Screening films with (001) faces that contain oxygen by their electron affinity

We wish to identify which of 10 films with (001) faces that contain oxygen comes within 0.090 eV of an electron affinity of 2.696 eV. Each candidate is calculated separately in CP2K with LDA. All structures had been relaxed beforehand, using PBE.

Earlier calculations have already given the band gap of every candidate. These values are collected in the following table.

```
candidate,crystal structure,film,band gap (eV)
NaVO3(001),C2/c,11.2 Å,2.836
ScGaO3(001),C2/m,17.6 Å,2.337
ZrTiO4(001),P2/c,10.3 Å,2.192
Na2SO4(001),Fddd,15.6 Å,4.438
ZrO2(001),I4_1/amd,13.5 Å,2.911
ScAlO3(001),C2/m,6.4 Å,3.741
MgSiO3(001),C2/m,22.2 Å,2.429
MgGeO3(001),C2/m,17.8 Å,2.116
KIO4(001),I4_1/a,13.0 Å,2.554
MgTi2O5(001),Cmcm,15.2 Å,2.026
```

Among films with (001) faces that contain oxygen, a larger band gap has mostly gone together with a smaller electron affinity in earlier results. This helps us decide which candidate to try next.

The first candidate is MgSiO3(001), with a calculated electron affinity of 3.970 eV. We are above the target, so we look for a larger band gap. The choice falls on ScAlO3(001), with 3.741 eV, which gives 2.918 eV. Since the value is too high, the next candidate should have a larger band gap. We take Na2SO4(001) (4.438 eV) and find 2.696 eV. With this result we have found the crystal we were looking for, and no further candidates need to be examined.